Among 11 sheets that contain bromine, one with an ionisation energy of 6.949 eV, within 0.090 eV, is sought. Calculations use HSE06 in VASP, for one candidate at a time. The crystal structures had been relaxed with PBE+D3(BJ) before these calculations. The following table lists the band gap of the candidates. All values come from earlier calculations.

| candidate | form | band gap (eV) |
|---|---|---|
| AuBr | 3 layers | 2.611 |
| MgGeBr6 | 2 layers | 2.540 |
| NbSe2Br2 | 2 layers | 1.874 |
| TiIrBr6 | single layer | 2.493 |
| SbBrO | single layer | 2.596 |
| Nb3Br8 | 2 layers | 0.317 |
| NbIBrO | 2 layers | 1.822 |
| GaCuBr4 | single layer | 1.742 |
| Bi4BrCl3O4 | single layer | 3.623 |
| ZrBrN | turned 180°, Br over N | 2.528 |
| CdBr2 | 2 layers | 4.281 |

Among sheets that contain bromine, earlier results link a larger band gap to a higher ionisation energy in most cases. This guides the search.

First comes NbSe2Br2. Its result is 5.761 eV.

The value falls short of the target. A larger band gap is called for. AuBr has 2.611 eV and gives 6.035 eV.

This lies below the target. We therefore try Bi4BrCl3O4, whose band gap is larger, at 3.623 eV. Its result is 8.116 eV.

The search ended without a match. The results so far and the search rule place the wanted crystal at a band gap between 2.611 eV and 3.623 eV. No untried candidate falls in that range. The closest result was that of AuBr, at 6.035 eV.